Which of 11 crystals of space group P-3m1 has a maximum zone-centre phonon frequency without LO shift of 265.1 cm⁻¹ (tolerance 30.0 cm⁻¹)? Candidates are evaluated sequentially with rev-vdW-DF2 in VASP. Earlier calculations give the mean nearest-neighbour distance of each candidate:

\begin{tabular}{lr}
\hline
candidate & mean nearest-neighbour distance (Å) \\
\hline
HfSeS & 2.586 \\
BTe & 1.994 \\
BSe & 1.893 \\
Al2PN & 2.212 \\
MgPb2S3 & 2.813 \\
BeSe & 2.235 \\
BS & 1.825 \\
In2Ge2O5 & 2.252 \\
Ge3I4Br2 & 2.958 \\
ZnHgS2 & 2.440 \\
BSbN2 & 1.843 \\
\hline
\end{tabular}

For crystals of space group P-3m1, a lower maximum zone-centre phonon frequency without LO shift is mostly found together with a larger mean nearest-neighbour distance, according to earlier results. Candidates are chosen accordingly.

The first calculation, for In2Ge2O5, yields 478.3 cm⁻¹. The next candidate, ZnHgS2, has a larger mean nearest-neighbour distance of 2.440 Å, chosen because the last result was too high. Its result is 249.0 cm⁻¹. As this result lies within tolerance of the target value, this crystal is the one sought.